# Determination of the strain along [100] under uniaxial stress that yields a prescribed mean nearest-neighbour distance in Y6ScInN8 (C2/m)

The strain along [100] under uniaxial stress at which the mean nearest-neighbour distance of Y6ScInN8 (C2/m) reaches 2.402 Å, within 0.001 Å, is sought here by calculations with r2SCAN in VASP 6.6.1. The settings considered here are restricted to 0, +1.5, +3 and +4.5 %.

An initial run is made at 0 % and results in 2.387 Å.

It is known that stretching a crystal usually moves its atoms apart. With the current value too low, the calculation was therefore repeated at +1.5 %, which yielded 2.394 Å.

A straight line through the last two runs reaches the target at about +3.2 %. The nearest available setting, +3 %, gives 2.401 Å.

This lies within the tolerance, and the search was concluded after three runs.